# Finding a crystal with a given longitudinal speed of sound among crystals of space group R3m

One candidate at a time, the longitudinal speed of sound is calculated with EAM in LAMMPS 22 Jul 2025 until one of 16 crystals of space group R3m gives 5.34 km/s within 0.05 km/s.

The table gives the known mean atomic mass of each candidate.

| candidate | mean atomic mass (u) |
|---|---|
| Fe2Co2Pt | 84.93 |
| Fe2Co2Pd | 67.20 |
| NiCu2Ag | 73.41 |
| AlCu2Ag2 | 73.96 |
| AlCu3Pt | 82.54 |
| Al3CoNi | 39.71 |
| Al3NiAg | 49.50 |
| Co3NiCu | 59.81 |
| Fe2NiPt | 91.37 |
| Fe2CoPd | 69.26 |
| AlCu3Ag | 65.10 |
| Al2Cu4Pt | 71.89 |
| Fe2Co2Ni | 57.65 |
| CoNi3Cu4 | 61.15 |
| CoCuPt2 | 128.16 |
| Co2NiCu | 60.03 |

The choice of candidate relies on earlier results for crystals of space group R3m, in which a higher mean atomic mass mostly came with a lower longitudinal speed of sound.

First run on Al3CoNi: 6.39 km/s. The result is too high. The next candidate is Fe2CoPd, with a higher mean atomic mass of 69.26 u. It gives 4.80 km/s. Linear estimate from the last two results: mean atomic mass about 59.22 u. Closest remaining candidate Co3NiCu (59.81 u) gives 5.33 km/s. That matches the target within tolerance. The search ends with this crystal.